The aim is to find, among 11 crystals of space group P-43m that contain arsenic, one with a shear modulus of 40.9 GPa to within 0.7 GPa. Each candidate was calculated in turn with r2SCAN in the unnamed plane-wave code.

The volume per atom of each candidate is already known from earlier calculations:

\begin{tabular}{lr}
\hline
candidate & volume per atom (Å³) \\
\hline
Ge3As4 & 23.3 \\
Li4Zn4As3P & 16.7 \\
In4As3P & 27.8 \\
Al4SbAs3 & 24.4 \\
Ga4Sb3As & 27.3 \\
In4AsP3 & 26.4 \\
Ga3InAs4 & 24.1 \\
GaIn3As4 & 27.0 \\
Si3As4 & 21.6 \\
Al4Sb3As & 27.7 \\
Li4Zn4AsP3 & 15.9 \\
\hline
\end{tabular}

The choice is guided by earlier results for crystals of space group P-43m that contain arsenic: in these, a larger volume per atom usually comes with a lower shear modulus. The search starts with Si3As4, giving 46.7 GPa. Above the target, hence a larger volume per atom: Al4SbAs3, with 24.4 Å³, gives 41.1 GPa. That identifies the crystal sought, and no further candidates are needed.